Searching crystals that contain silicon for a crystal of given effective electron mass

Goal: find, among 9 crystals that contain silicon, one with an effective electron mass of 0.483 mₑ (±0.010 mₑ). Each candidate is calculated in turn with r2SCAN in VASP 6.6.1. All structures had been relaxed with LDA before these runs. Earlier calculations give the band gap of each candidate:

```
candidate      structure  band gap (eV)
Si3GeO8             C2/m           4.98
Zn2SiGeP4            I-4           1.31
Hf4TiSi2SnO16      P-4m2           4.49
Si3Ge3N8              R3           3.79
HfSi4GeN8            R3m           2.13
SiGe                R-3m           0.66
Ga2Cd3SiO8            Cm           1.26
ScInSi2O7             C2           4.47
Sc2Cd3SiO8            Cm           1.62
```

Going by past results for crystals that contain silicon, those with a larger band gap mostly show a larger effective electron mass, and the candidate is chosen accordingly. The first candidate is Si3Ge3N8, with an effective electron mass of 0.368 mₑ. Fell short. Next, Si3GeO8, whose band gap is larger at 4.98 eV, gives 0.479 mₑ. That is the one, so no further candidates need to be checked.